### Locating a specified maximum atomic spin moment among crystals of space group P2_1 that contain antimony

Candidates: 8 crystals of space group P2_1 that contain antimony. The maximum atomic spin moment of each is calculated in turn with PBE in VASP until one reaches 2.374 μB within 0.030 μB.

For each candidate, density of states near the Fermi level is already available from earlier calculations:

| candidate | DOS within 0.2 eV of the Fermi level (states/eV per atom) |
|---|---|
| MnCrAlSb | 0.729 |
| MnAlFeSb | 0.777 |
| CrAlCoSb | 0.673 |
| Fe2BSb | 0.669 |
| GaFe2Sb | 0.935 |
| InCo2Sb | 0.959 |
| CrAlCuSb | 0.557 |
| Mn2AlSb | 0.515 |

Guide for crystals of space group P2_1 that contain antimony: a higher density of states near the Fermi level mostly means a smaller maximum atomic spin moment, according to earlier results.

1. The first candidate is CrAlCoSb, with a maximum atomic spin moment of 2.244 μB.
2. Since the value falls short of the target, Fe2BSb is chosen next for its lower density of states near the Fermi level of 0.669 states/eV per atom. Result: 2.316 μB.
3. The last value is too low. Moving to a lower density of states near the Fermi level, the next candidate is CrAlCuSb, with 0.557 states/eV per atom. It gives 1.903 μB.
4. Against the rule of thumb, CrAlCuSb moved the result away from the target. The density of states near the Fermi level does not determine the outcome alone. The search goes on. To raise the value, a crystal with a lower density of states near the Fermi level is taken: Mn2AlSb, at 0.515 states/eV per atom. Its result is 2.382 μB.

This crystal is the one sought. The search is complete.